This example shows how to search 10 films with (11-20) faces for an ionisation energy of 4.364 eV, to within 0.040 eV, by calculating the ionisation energy of one candidate at a time with PBE in GPAW. Before these calculations, the crystal structures were relaxed with a different method, LDA.

From earlier calculations we already know the band gap of each candidate:

| candidate | crystal structure | film | band gap (eV) |
|---|---|---|---|
| InCuO2(11-20) | P6_3/mmc | 4.9 Å | 0.3 |
| MgCdTe2(11-20) | P3m1 | 9.1 Å | 2.2 |
| Ga4BiSbP2(11-20) | – | 8 Å, Bi at the surface | 0.8 |
| LiBSe2(11-20) | P3m1 | 5.3 Å | 1.1 |
| Mg2ZnCdO4(11-20) | P3m1 | 8.2 Å | 1.6 |
| Al2Ga2In2SbAs5(11-20) | – | 8 Å, Sb at the surface | 1.0 |
| AlGaSbAs(11-20) | R3m | 4.1 Å | 1.5 |
| CdHgSeS(11-20) | R3m | 8.4 Å | 1.1 |
| Ga4SbAsP2(11-20) | – | 8 Å, As at the surface | 1.0 |
| AlGaInAs3(11-20) | – | 8 Å, As at the surface | 1.1 |

We can use earlier results for films with (11-20) faces here: those with a larger band gap mostly have a higher ionisation energy, so this guides the choice.

1. The search starts with Ga4SbAsP2(11-20), for which we obtain 5.014 eV.
2. Since the value is too high, we look for a smaller band gap. InCuO2(11-20) has 0.3 eV, and its result is 4.362 eV.

This is close enough, so this crystal is our answer after two runs.